## Which strain along [001] under uniaxial stress gives Ti2SiGe3 (C2) the wanted transverse strain

We look for the strain along [001] under uniaxial stress that brings the transverse strain of Ti2SiGe3 (C2) to 0.13 % (tolerance 0.02 %), calculating with r2SCAN in VASP 6.6.1. Runs are only possible at the settings -1, -0.5, +0.5 and +1 %.

A first run at +1 % yields -0.23 %.

A crystal that is stretched in one direction usually shrinks across it. With the value so far too low, the search continues at -0.5 %, which yields 0.12 %. With this result inside the tolerance, the search is complete.